We sought the biaxial strain in the (010) plane at which the volume per atom of Zr2HfCr (Pmmm) reaches 18.69 Å³ to within 0.03 Å³, using PBEsol calculations in VASP. Runs are available at -3, -2, -1 and 0 % and at no other settings.

The first calculation, at -2 %, gave 18.86 Å³. The current result was too high, and given that stretching a crystal usually gives it more volume, the appropriate next setting was -3 %. This run returned 18.71 Å³. With this value inside the tolerance, the search was concluded.